For Ga2SiS (I-42d), which strain along [100] under uniaxial stress gives a volume per atom of 20.731 Å³, within 0.010 Å³? Each run is an LDA calculation in VASP 6.6.1. Runs can be made only at -1, 0, +1 and +2 %. Settings in between cannot be run.

The first run is at +1 %. It gives 20.826 Å³. Because stretching a crystal usually gives it more volume and the current value is too high, the next setting to try is -1 %. This yields 20.698 Å³. Between -1 % and +1 % the value crosses the target. The run at 0 % gives 20.760 Å³. The target of 20.731 Å³ sits between two neighbouring settings, -1 % and 0 %. Neither result is within the tolerance. The best available choice is 0 %, which gives 20.760 Å³. A linear estimate places the target at about -0.5 %.